Exercise: find the strain along [0001] under uniaxial stress for which the band gap of SrCa2P2O8 (R-3m) equals 5.42 eV to within 0.01 eV. We use PBEsol, as implemented in Quantum ESPRESSO 7.5. Only the settings 0, +1.2, +2.4 and +3.6 % are available for the calculations.

At +3.6 %, the calculation gives 5.35 eV. A first result below the target at the outermost setting leaves only one direction open. The search therefore turns to +1.2 % and finds 5.42 eV. The result agrees with the target 5.42 eV within the tolerance. We stop after two runs.